## Tuning the mean nearest-neighbour distance of Al6Co2RhRu3 (Cmmm) by biaxial strain in the (001) plane

The biaxial strain in the (001) plane is sought at which the mean nearest-neighbour distance of Al6Co2RhRu3 (Cmmm) comes to 2.5420 Å, to within 0.0010 Å. Runs use PBEsol with GPAW. The answer is limited to the computed settings, which are -0.8, 0, +0.8 and +1.6 %.

A first calculation at 0 % yields 2.5242 Å. The last result is too low. As stretching a crystal usually moves its atoms apart, the next candidate is +0.8 %, whose run gives 2.5326 Å. A straight line through the last two runs reaches the target at about +1.70 %. The nearest available setting, +1.6 %, gives 2.5413 Å. With this run the target of 2.5420 Å is reached within the tolerance, after three runs in all.